To find out which biaxial strain in the (11-20) plane gives Al5Ga3As8 (P3m1) a volume per atom of 23.27 Å³, within 0.08 Å³, we carry out a series of PET-MAD-S 1.6 calculations in UPET 0.3.1. Calculations are available only at the following settings: -2.4, -1.2, 0, +1.2 and +2.4 %.

The first run, at 0 %, gives 22.91 Å³. With the result too low, we can rely on a simple physical fact: stretching a crystal usually gives it more volume. The setting that this suggests next is +2.4 %, and it gives 23.72 Å³.

From a linear estimate based on the last two runs, the target should be reached near +1.1 %. The closest setting we can use is +1.2 %, and it yields 23.31 Å³. This is within the tolerance, so the search ends here after three runs.